Search over the thickness of a film with (11-20) faces for a target band gap of NaLaSeO (R3m)

To locate the thickness of a film with (11-20) faces giving a band gap of 2.57 eV (within 0.04 eV) for NaLaSeO (R3m), a series of PBE calculations was run in the unnamed code. The grid of settings comprised 4, 8, 12 and 16 Å only.

The first run, at 12 Å, gave 1.78 eV. The result fell short of the target. With only one point available, the direction of change was unknown, and a further run at 8 Å gave 2.35 eV. The last step had moved in the right direction but not far enough, so the next run was made further on, at 4 Å. It gave 2.59 eV. This lay close enough to the target of 2.57 eV, and the search stopped after three runs.